# Share of As replaced by P required for a given lattice parameter a in AlAs (rock salt)

At which share of As replaced by P does the lattice parameter a of AlAs (rock salt) reach 5.20 Å, within 0.01 Å? This is determined by calculations with PBEsol in GPAW. The available settings are limited to 0, 25, 50, 75 and 100 %.

Run 1, at 100 %: 5.04 Å. With the first value too low and the first setting already at the edge of the range, all remaining candidates lie on one side. The run at 50 % followed, giving 5.15 Å. The last two runs, joined by a straight line, put the target near 27 %. At 25 %, the nearest available setting, 5.20 Å is obtained. The result lies within the tolerance of the target, so the search was ended after three runs.